The aim is to find, among 17 crystals of space group P-3m1, a crystal whose volume per atom is 25.310 Å³ to within 0.800 Å³. Each candidate is calculated in turn with PBE using the unnamed plane-wave code. Below are the candidates together with their mean atomic mass, which is known already.

| candidate | mean atomic mass (u) |
|---|---|
| Nb2Te5 | 117.7 |
| Sc4BP3 | 35.4 |
| Bi2Te5 | 150.9 |
| Na3Cl2 | 28.0 |
| TaTl3P2 | 142.7 |
| TaHg | 190.8 |
| Be3CCl2 | 18.3 |
| Mg2S3 | 29.0 |
| HfB | 94.7 |
| Ca2Ge3 | 59.6 |
| TiAg2 | 87.9 |
| ZrIn2Te2 | 115.2 |
| Tl2Cu2GeTe | 122.7 |
| Ge2BiP3 | 74.5 |
| GaIn5P6 | 69.1 |
| Nb2H3 | 37.8 |
| Bi3Sb2 | 174.1 |

Among crystals of space group P-3m1, earlier results indicate that a higher mean atomic mass usually goes with a larger volume per atom. That trend is used to guide the search.

The search begins with TiAg2, for which the volume per atom is 17.554 Å³. The result is too low, so a crystal whose mean atomic mass is higher comes next. That is TaTl3P2 (142.7 u), which gives 25.623 Å³. Since this meets the target value 25.310 Å³, the search is finished.